# Selection of crystals of space group Cm by effective hole mass

Which of 9 crystals of space group Cm has an effective hole mass of 0.788 mₑ, within a tolerance of 0.030 mₑ? To answer this, the effective hole mass is computed for each candidate in turn with LDA in CP2K.

Earlier calculations provide the band gap of each candidate, as listed in the following table.

\begin{tabular}{lr}
\hline
candidate & band gap (eV) \\
\hline
Ga4Se3S & 0.9 \\
Al2GaSb2As & 0.8 \\
In4Se3S & 0.3 \\
ZrGePb2N4 & 1.7 \\
Mg2GeSnO4 & 0.8 \\
ScSb3Te5Se & 0.4 \\
Al4GaBN6 & 4.2 \\
AlGaIn3As3P2 & 0.4 \\
Al4Se3S & 1.1 \\
\hline
\end{tabular}

Earlier results for crystals of space group Cm show that those with a larger band gap mostly have a larger effective hole mass, and this tendency guides the choice of candidates. The first calculation concerns ScSb3Te5Se and yields an effective hole mass of 0.514 mₑ. Since the value falls short of the target, the search turns to a crystal with a larger band gap, namely Al4Se3S (1.1 eV). The result is 0.429 mₑ. Against the expectation from the rule of thumb, Al4Se3S gives a value further from the target. The band gap is therefore not the sole factor, and the search proceeds. As the result is too low, ZrGePb2N4 is chosen next, its band gap of 1.7 eV being larger. It produces 0.711 mₑ. Because this value is below the target, the next calculation concerns Al4GaBN6, whose band gap is larger, at 4.2 eV. It returns 0.791 mₑ. This crystal is therefore the one sought, and the search concludes.